We now ask which of 12 crystals that contain tin has a band gap of 3.711 eV, within 0.100 eV, calculating the band gap for one candidate at a time with optB86b-vdW in VASP 6.6.1. The crystal structures used here had been relaxed beforehand with PBE.

We already know the mean atomic mass of all the candidates, and it is given in the following table.

```json
[
  {"candidate": "Sn3C (R3m)", "mean atomic mass (u)": 92.0},
  {"candidate": "SiGe2Sn (Pm)", "mean atomic mass (u)": 73.0},
  {"candidate": "Si2Ge4SnPb (Cm)", "mean atomic mass (u)": 84.1},
  {"candidate": "Si5GeSn2 (Pm)", "mean atomic mass (u)": 56.3},
  {"candidate": "Ge2SnS3 (P-3m1)", "mean atomic mass (u)": 60.0},
  {"candidate": "Ge4Sn3Se7 (C2/m)", "mean atomic mass (u)": 85.7},
  {"candidate": "HfSnS4 (Imma)", "mean atomic mass (u)": 70.9},
  {"candidate": "SnTe2O6 (Pa-3)", "mean atomic mass (u)": 52.2},
  {"candidate": "Si3SnO8 (P-4)", "mean atomic mass (u)": 27.6},
  {"candidate": "BaHfSnPbO6 (I-4)", "mean atomic mass (u)": 73.8},
  {"candidate": "BaSn2PbO6 (I-42m)", "mean atomic mass (u)": 67.8},
  {"candidate": "ZrSnPb2O6 (P4/mmm)", "mean atomic mass (u)": 72.0}
]
```

Within crystals that contain tin, earlier results show that a smaller band gap is mostly found together with a higher mean atomic mass, and we let this guide the choice. The search opens with HfSnS4, whose calculated band gap is 0.303 eV. Since the value is too low, the search turns to a lower mean atomic mass, choosing Si3SnO8 (27.6 u). It gives 3.745 eV. Since this is within the tolerance of the target, this crystal is the one we were looking for.